Finding the volume per atom at which Mo (fcc) reaches a target pressure

At which volume per atom the pressure of Mo (fcc) comes to 1.7 GPa, within 0.2 GPa, is settled here by calculations with LDA in VASP. Only the settings 15.243, 15.244, 16.363 and 16.463 Å³ were available for the runs.

A first run is made at 15.244 Å³ and gives 1.1 GPa. It is known that a smaller volume means a higher pressure. With the present value too low, the next run therefore uses 15.243 Å³, which yields 1.6 GPa. This is within the tolerance, so the search ends here.